For CaS (rock salt), the phonon-limited electron mobility at 300 K is to be brought to 64.70 cm²/(V s) within 0.80 cm²/(V s) by choosing the biaxial strain in the (001) plane. Runs use PBEsol in Quantum ESPRESSO. Mobilities combine HSE06 bands (VASP) with GGA electron–phonon couplings (Quantum ESPRESSO). The available settings are 0, +0.8, +1.6 and +2.4 %, and no others.

The search begins at 0 %, which gives 79.70 cm²/(V s). Since the first run sat at the edge of the available settings and its value was too high, the remaining settings all lie on one side. Of these, +1.6 % is tried next and gives 69.82 cm²/(V s). A straight line through the last two runs reaches the target at about +2.43 %. The nearest available setting, +2.4 %, gives 64.66 cm²/(V s). That is within the tolerance, so the search ends here.